## Among crystals of four elements, one crystal with the wanted effective hole mass

Among 13 crystals of four elements, the search is for a crystal with an effective hole mass of 4.50 mₑ, allowing 0.20 mₑ. Each candidate's effective hole mass is computed in turn with PBE in Quantum ESPRESSO. Each candidate's band gap is known from earlier work of this kind and is shown in the following table.

| candidate | structure | band gap (eV) |
|---|---|---|
| Sr6AlGaN6 | P-6 | 0.6 |
| Y2TaNbO8 | P2 | 3.6 |
| YAl2BN4 | P3m1 | 2.0 |
| K3PSe2S2 | Fmm2 | 2.1 |
| Ga3In3WO12 | R3 | 2.0 |
| Ti3Pt3SiGe2 | P3m1 | 0.9 |
| Li2TaNbO6 | Amm2 | 3.4 |
| ZnAl4CdO8 | F-43m | 3.1 |
| MgZnCd2Se4 | I-4 | 1.1 |
| Li2TiMoO6 | R3 | 2.7 |
| Si6GeSnO16 | Fmmm | 3.3 |
| Na4WMoO8 | F-43m | 4.5 |
| Cs2SnPbCl6 | P4/mmm | 1.5 |

Earlier results for crystals of four elements show that those with a larger band gap mostly also have a larger effective hole mass, and this guides the choice among the candidates.

For MgZnCd2Se4, the first crystal examined, the result is 0.26 mₑ.

Since the value is too low, the next candidate should have a larger band gap. Y2TaNbO8, with 3.6 eV, gives 1.87 mₑ.

The last result lies below the target, which points to a crystal with a larger band gap. Na4WMoO8, at 4.5 eV, produces 4.68 mₑ.

The search is complete: Na4WMoO8 gives 4.68 mₑ, close enough to 4.50 mₑ. In total, three runs were needed.